This search determines the strain along [11-20] under uniaxial stress that brings the band gap of Si3N4 (P31c) to 7.44 eV (tolerance 0.01 eV). Each run is a GLLB-SC calculation in GPAW. Lattice parameters and atomic positions were fixed at the values from a PBE relaxation. Runs are available only at -2.4, -1.6, -0.8 and 0 %.

A first calculation at 0 % yields 7.30 eV. With the first run at an end of the range and its result too low, the remaining candidates lie on one side. -0.8 % is run next and gives 7.38 eV. A linear estimate from the last two runs puts the target near -1.40 %. The closest setting available is -1.6 %, and it yields 7.44 eV. This is within the tolerance, and the search ends.